# A search over crystals that contain zinc for a given longitudinal speed of sound

We want to find, among 11 crystals that contain zinc, one with a longitudinal speed of sound of 4.817 km/s, give or take 0.100 km/s. I calculate the longitudinal speed of sound with PBEsol+D3 in SIESTA 5.4.2 for one candidate after the other.

Here is the volume per atom of each candidate, as known from earlier calculations:

```
candidate             volume per atom (Å³)
ZnCdSe2 (P3m1)                        25.1
Zn4SO3 (P-43m)                        13.3
LiZnN (half-Heusler)                   9.4
ZnO (rock salt)                        9.4
ZnO (P4_2/mnm)                        12.1
LiZnP (half-Heusler)                  15.0
Zn4TeSe3 (P-43m)                      23.6
CdZnS2 (P3m1)                         21.7
ZnO (wurtzite)                        11.7
Zn2TeSe (Pmn2_1)                      25.1
Zn4S3O (P-43m)                        17.0
```

Among crystals that contain zinc, a larger volume per atom has mostly gone with a lower longitudinal speed of sound in earlier results. That helped decide which candidate to try. Starting with Zn4S3O, the result was 5.750 km/s. Since the result is above the target, I moved to a larger volume per atom and took CdZnS2 (21.7 Å³), which gave 4.826 km/s. That matches the target of 4.817 km/s within the tolerance, so this is the crystal I was looking for. It took two runs to find it.